At which biaxial strain in the (001) plane does the volume per atom of SiSn (rock salt) come to 23.11 Å³, within 0.06 Å³? We find out with PBE in VASP. We restrict the search to the settings we can compute, which are -1.5, -0.75, 0, +0.75 and +1.5 %.

At 0 % the calculation gives 22.58 Å³. Our current result is too low. Because stretching a crystal usually gives it more volume, we choose +0.75 % next. That run gives 22.91 Å³. The last two runs give a linear estimate of about +1.20 %. We choose +1.5 %, the closest setting, and find 23.23 Å³. Two neighbouring settings, +0.75 % and +1.5 %, enclose the target of 23.11 Å³. Still, both results miss the tolerance, and no setting lies between them. We take +1.5 % as the closest, at 23.23 Å³. The straight-line estimate for the target is about +1.22 %.

Read the table from top to bottom to follow the runs as they happened.

```
strain (%)  volume per atom (Å³)
0                          22.58
0.75                       22.91
1.5                        23.23
```